The aim is to find the thickness of a film with (001) faces at which LaSb (rock salt) has a mean nearest-neighbour distance of 3.2282 Å, to within 0.0005 Å. The runs use PET-OMat-S in UPET. Calculations can be done at 9.8, 13.1, 16.4 and 19.6 Å and at no other setting.

The first run, at 9.8 Å, gives 3.2267 Å. Too low on the first run, at the edge of the range. Only one direction is left to search. With 13.1 Å, the result is 3.2279 Å. Good enough. The search is finished.